At which pressure does the mean nearest-neighbour distance of TaNb3N4 (R-3m) reach 2.1709 Å, within 0.0007 Å? This is determined by calculations with PBEsol in the unnamed code. No settings other than 0, 2.5, 5 and 7.5 GPa were considered in the calculations.

The search is started at 0 GPa, where 2.1813 Å is obtained. The next run used 2.5 GPa, which gave 2.1762 Å. This setting was chosen on the side indicated by physics, since pressure usually brings the atoms closer together and the preceding value was too high. By a linear estimate from the last two runs, the target lies at about 5.1 GPa. The run is made at the nearest available setting, 5 GPa, and gives 2.1713 Å. This value lies within the tolerance, so the search was concluded after three runs.

In the table below, the runs described above are given in chronological order.

```
pressure (GPa)  mean nearest-neighbour distance (Å)
0                                            2.1813
2.5                                          2.1762
5                                            2.1713
```